The target is a formation energy of -0.38 eV/atom, within 0.06 eV/atom. The candidates are 10 crystals of space group Pmn2_1. Each run uses LDA in GPAW 26.7.0 on one candidate. Earlier calculations give the volume per atom for every candidate. They are listed below.

| candidate | volume per atom (Å³) |
|---|---|
| NiPdSn2 | 17.191 |
| WMoSe4 | 19.765 |
| InHO2 | 9.541 |
| WMoS4 | 17.131 |
| Pt2SiGe | 15.242 |
| CoNiSiGe | 11.962 |
| SiGe2 | 21.377 |
| WMoTe4 | 24.007 |
| ZnBeO2 | 8.746 |
| Ga2AsP | 21.161 |

Within crystals of space group Pmn2_1, the formation energy is mostly higher where the volume per atom is larger. This rule from earlier results directs the search.

1. The first candidate is WMoTe4. Its formation energy comes out as -0.21 eV/atom.
2. Too high a value calls for a smaller volume per atom. The next candidate is SiGe2, at 21.377 Å³. The result is 0.02 eV/atom.
3. For SiGe2, the value went the wrong way. The volume per atom alone does not decide the outcome. The search continues. Since the result is above the target, I picked a crystal with a smaller volume per atom, WMoSe4 with 19.765 Å³, and got -0.56 eV/atom.
4. A linear estimate from the last two results gives a volume per atom of about 20.265 Å³. The closest remaining candidate is Ga2AsP, with 21.161 Å³. Its result is -0.34 eV/atom.

The result matches the target of -0.38 eV/atom within the tolerance. The search ends with this crystal.